# A search over crystals that contain selenium for a given effective hole mass

Which of these 9 crystals that contain selenium has an effective hole mass of 0.259 mₑ, within 0.030 mₑ? To find out, I calculate the effective hole mass for one candidate at a time with LDA in SIESTA. The crystal structures were relaxed beforehand with a different method, PBE.

From earlier calculations, the minimum direct gap of each candidate is already known. Here they are:

<table>
<tr><th>candidate</th><th>structure</th><th>minimum direct gap (eV)</th></tr>
<tr><td>ZnIn2Se4</td><td>I-42m</td><td>0.65</td></tr>
<tr><td>Pb8Te3Se4S</td><td>P3m1</td><td>0.94</td></tr>
<tr><td>Rb4SeS4</td><td>P-43m</td><td>1.40</td></tr>
<tr><td>ZnGa2Se4</td><td>I-42m</td><td>0.85</td></tr>
<tr><td>ZnCdSeS</td><td>P3m1</td><td>0.61</td></tr>
<tr><td>Y2ZnSe4</td><td>I-42m</td><td>1.62</td></tr>
<tr><td>Al2CdSe4</td><td>spinel</td><td>1.20</td></tr>
<tr><td>Mg5SeS4</td><td>R3m</td><td>2.61</td></tr>
<tr><td>MgPb4Te2Se3</td><td>Cm</td><td>0.91</td></tr>
</table>

In earlier results for crystals that contain selenium, the ones with a larger minimum direct gap were mostly also the ones with a larger effective hole mass, and that guided the order of the search.

The first candidate was ZnIn2Se4, with an effective hole mass of 0.219 mₑ. Too low, so the search moved to a larger minimum direct gap. The next candidate, ZnGa2Se4 with 0.85 eV, gave 0.241 mₑ. Since that is close enough to 0.259 mₑ, this crystal is the one the search was meant to find, and the search ends after two runs.